Which of 16 crystals that contain lanthanum has a density of states near the Fermi level of 0.896 states/eV per atom, to within 0.050 states/eV per atom? We calculate the density of states near the Fermi level with PBE in Quantum ESPRESSO, one candidate at a time. The following table collects the mean nearest-neighbour distance of the candidates, as found in earlier calculations.

```
candidate          structure  mean nearest-neighbour distance (Å)
KLaCrO4                 I4mm                               2.0958
LaMnO3      cubic perovskite                               2.1129
La2AlPtPb2              Imm2                               2.9170
La3Y                P6_3/mmc                               3.6895
La2ZnRh               P4/mmm                               3.1557
KLaBi                 I4/mmm                               3.5146
CsLaNi4As4              C2/m                               2.5401
LaScSi                I4/mmm                               2.9946
LiLaRu2O6             P4/mmm                               2.0999
LaAl4                 I4/mmm                               2.7582
La2FeCoO6             P4/mmm                               2.0730
LaInPt                 P-62m                               2.9728
LaY                      R3m                               3.6014
LaTiAl2O6             P4/mmm                               1.9890
La2VCrO6              P4/mmm                               2.1075
LaCu2                 P6/mmm                               2.7215
```

For crystals that contain lanthanum, previous results suggest that the density of states near the Fermi level is mostly higher where the mean nearest-neighbour distance is larger. The choice is guided by this.

We start with CsLaNi4As4, whose density of states near the Fermi level comes out as 0.724 states/eV per atom. The value is below the target, so we turn to a crystal with a larger mean nearest-neighbour distance. For LaAl4, at 2.7582 Å, the result is 0.512 states/eV per atom. The result for LaAl4 runs against the guide and away from the target, which shows that the mean nearest-neighbour distance alone does not settle the matter. The search continues. To bring the value up, we pick La2ZnRh, whose mean nearest-neighbour distance of 3.1557 Å is larger. This yields 0.879 states/eV per atom. This result is within the tolerance of the target value, so the search stops, having needed three runs.